**A crystal with the wanted band gap among films that contain gallium**

Using PBEsol in the unnamed code, we calculate the band gap of 11 films that contain gallium one by one until one reaches 0.754 eV within 0.060 eV.

The mean nearest-neighbour distance of each candidate is known from earlier calculations:

| candidate | crystal structure | film | mean nearest-neighbour distance (Å) |
|---|---|---|---|
| AlGaIn2As4(010) | Cm | 6.2 Å | 2.4956 |
| GdMgGa(10-10) | P-62m | 6.3 Å | 2.8228 |
| GaAs(11-20) | wurtzite | 4.0 Å | 2.3905 |
| Sc4GaPt3(11-20) | R-3m | 4.6 Å | 2.6512 |
| GaIn2As3(11-20) | P3m1 | 6.3 Å | 2.5354 |
| Ga5Sb3AsP(100) | – | 8 Å, P at the surface | 2.4827 |
| SrZnGaPt(11-20) | R3m | 8.7 Å | 2.6462 |
| Ti2Ga(10-10) | P6_3/mmc | 11.6 Å | 2.5899 |
| AlGa4As3P2(100) | I-4m2 | 5.9 Å | 2.3885 |
| Ga2AsP(11-20) | P3m1 | 7.8 Å | 2.3485 |
| La2GaIn(110) | P4/mmm | 10.7 Å | 3.2210 |

The choice is guided by earlier results for films that contain gallium: there, a larger mean nearest-neighbour distance mostly means a smaller band gap.

Run 1, Ga2AsP(11-20): 1.485 eV. Above target. The next candidate, SrZnGaPt(11-20), has a larger mean nearest-neighbour distance of 2.6462 Å and gives 0.000 eV. A straight line through the last two results puts the target at a mean nearest-neighbour distance of about 2.4950 Å. Of the remaining candidates, AlGaIn2As4(010) comes nearest (2.4956 Å) and gives 0.309 eV. The result is below the target, so the next candidate has a smaller mean nearest-neighbour distance. GaAs(11-20), at 2.3905 Å, gives 1.724 eV. The last two results, joined by a straight line, point to a mean nearest-neighbour distance near 2.4625 Å. Among those left, Ga5Sb3AsP(100) at 2.4827 Å is closest, and it gives 0.760 eV. This is the crystal that was looked for, and the search ends.